Finding a target substitution energy among lead-doped crystals

Among 12 lead-doped crystals, the search looks for one with a substitution energy of 2.507 eV (within 0.200 eV). Each candidate is calculated separately with MACE-MPA-0 in MACE.

The table below lists the distance to the site's neighbours of each candidate, taken from earlier calculations.

| candidate | crystal structure | defect | mean distance to neighbours (Å) |
|---|---|---|---|
| AgSbTe2 | R-3m | Pb-doped, cell of 28 atoms | 3.1815 |
| TiTaSi2C4 | P3m1 | Pb-doped, cell of 32 atoms | 2.2625 |
| Ti | P6/mmm | Pb-doped, cell of 36 atoms | 3.0268 |
| Ga2Pt | antifluorite | Pb-doped, cell of 24 atoms | 2.8950 |
| NaScO2 | R-3m | Pb-doped, +4.5% biaxial strain in the (0001) plane, cell of 28 atoms | 2.6021 |
| Al2GaIn2N5 | R3m | Pb-doped, cell of 30 atoms | 2.2013 |
| InAlN2 | Cm | Pb-doped, cell of 36 atoms | 2.2444 |
| Cu2HgSnS4 | I-42m | Pb-doped, cell of 32 atoms | 2.6216 |
| AlN | wurtzite | Pb-doped, −1.5% biaxial strain in the (0001) plane, cell of 36 atoms | 2.1898 |
| AlGaO3 | R32 | Pb-doped, cell of 40 atoms | 2.1943 |
| BaIn2O4 | P2_1/m | Pb-doped, cell of 28 atoms | 2.3575 |
| GaIn3N4 | P3m1 | Pb-doped, cell of 32 atoms | 2.3002 |

Within lead-doped crystals, previous results show an opposite trend between the two properties: as the distance to the site's neighbours increases, the substitution energy mostly decreases. The next candidate is chosen with this in mind.

First, Pb-doped AgSbTe2 is calculated. Its substitution energy is -0.244 eV.

To bring the result up, the search picks a crystal with a smaller distance to the site's neighbours: Pb-doped Ga2Pt (2.8950 Å). It gives 2.422 eV.

With this result the search is complete. It took two runs in total.